The question to be answered is which of 9 crystals that contain germanium has an elastic constant C13 of 33 GPa, within 2 GPa. The elastic constant C13 is calculated for one candidate at a time with PBE in the unnamed code.

Earlier calculations provide the mean nearest-neighbour distance for every candidate, as given in the following table.

| candidate | structure | mean nearest-neighbour distance (Å) |
|---|---|---|
| Si2Ge2SnC | P3m1 | 2.30 |
| ZrHfTiGeO8 | I-4 | 1.88 |
| MgTiGeSnO6 | R3 | 2.00 |
| Si14GeC | P-42m | 2.24 |
| Ge3P4 | P6_3/m | 2.37 |
| Ge3Sn3N8 | R3 | 1.91 |
| Ge2Sn3C | P3m1 | 2.45 |
| MgZnGe2O6 | R3 | 1.92 |
| Ge3Sb4 | P6_3/m | 2.74 |

Among crystals that contain germanium, a larger mean nearest-neighbour distance has mostly been found to go with a lower elastic constant C13. The choice of candidates is guided accordingly.

1. The first candidate is Ge2Sn3C, and its elastic constant C13 is found to be 29 GPa.
2. The value lies below the target. A candidate with a smaller mean nearest-neighbour distance is therefore needed, and Ge3P4, with 2.37 Å, is calculated, giving 34 GPa.

Since the target of 33 GPa is met within the tolerance, this crystal is taken as the answer.